The question is which of 9 crystals of space group I4_1md has a band gap of 2.463 eV, within 0.100 eV. The band gap was calculated for one candidate at a time, with PBEsol in SIESTA 5.4.2. These values refer to structures relaxed beforehand with r2SCAN. Below, the candidates are listed with their mean atomic mass, known in advance.

```
candidate	mean atomic mass (u)
SiGeO4	27
VSiO4	24
W2Si3Ge	87
TaAlO4	45
NbN	53
HfSiO4	45
TaAlS4	56
WSnO4	61
TaAlSe4	87
```

Among crystals of space group I4_1md, a higher mean atomic mass has generally gone together with a smaller band gap in earlier results. The selection here is guided accordingly.

The calculation for W2Si3Ge, the first candidate, gives 0.000 eV.

The value is too low. Moving to a lower mean atomic mass, the next candidate was TaAlO4, with 45 u, and it gave 2.469 eV.

That matches the target of 2.463 eV, so this crystal is the one looked for.